Which of 10 crystals of space group P2/m has a density of states near the Fermi level of 0.55 states/eV per atom, within 0.02 states/eV per atom? The density of states near the Fermi level is calculated for one candidate at a time with r2SCAN+D3(BJ) in the unnamed plane-wave code.

Values of the volume per atom, known from earlier calculations, are listed for all candidates below.

```
candidate   volume per atom (Å³)
TaPtSe4                   22.679
NbSnS4                    21.813
TaPtS4                    19.886
ScTaBi2Cl2                25.179
HfPtTe4                   28.989
ScTaSb2Cl2                23.974
TaPtTe4                   27.506
ZrHfTe2Se2                28.386
HfPtTe2Se2                26.740
TiNb2Re                   16.325
```

Among crystals of space group P2/m, a larger volume per atom has in earlier results mostly gone together with a lower density of states near the Fermi level. The search makes use of this tendency. The search starts with HfPtTe2Se2, and the result is 0.14 states/eV per atom. The value lies below the target. Moving to a smaller volume per atom, the next choice is TaPtS4 (volume per atom: 19.886 Å³), with the result 0.54 states/eV per atom. Since the value is sufficiently close to the target of 0.55 states/eV per atom, this is the crystal that was being looked for. The search required two runs.